I want the strain along [0001] under uniaxial stress at which Ga2CS (R3m) has a mean nearest-neighbour distance of 2.065 Å, to within 0.001 Å. The runs are AM05 calculations in SIESTA. Runs are possible at -2, -1, 0, +1 and +2 % only, so I have to work with those points.

The first setting I try is 0 %. Result: 2.071 Å.

The value so far is too high. Since stretching a crystal usually moves its atoms apart, I moved to -1 %, which gives 2.068 Å.

Taking the last two points as a straight line puts the target at roughly -2.0 %, so I go to -2 %, the nearest setting. It gives 2.065 Å.

This is close enough to 2.065 Å, and the search ends.